Here the goal is a band gap of 3.863 eV for ScTaO4 (P2/c), to within 0.010 eV, by adjusting the strain along [001] under uniaxial stress. I did the calculations with PBE in VASP 6.6.1. I can only run the calculations at -1.5, 0, +1.5 and +3 %, so the answer has to come from one of those settings.

My first run was at +1.5 %, which gives 3.948 eV. The value is above the target, and with a single point I can't tell the direction, so I tried -1.5 % next, which gives 4.080 eV.

From a linear estimate on the last two runs, the target should be at about +3.4 %. I went with +3 %, the nearest option, and it gives 3.864 eV. Since this is within the tolerance, I ended the search here.